The target is a volume per atom of 11.26 Å³ for ZnGeN2 (R3m), within 0.03 Å³. I varied the biaxial strain in the (0001) plane and calculated each setting with PBEsol in VASP 6.6.1. Any run would have to use one of -1.6, -0.8, 0, +0.8 and +1.6 %.

The first run, at 0 %, gives 11.52 Å³.

Right now the value is too high. Since stretching a crystal usually gives it more volume, I moved to -0.8 %. The value there is 11.39 Å³.

From the last two runs, a linear estimate gives about -1.60 %. The closest available choice is -1.6 %. The result there is 11.25 Å³.

This one is within the tolerance. The search is finished.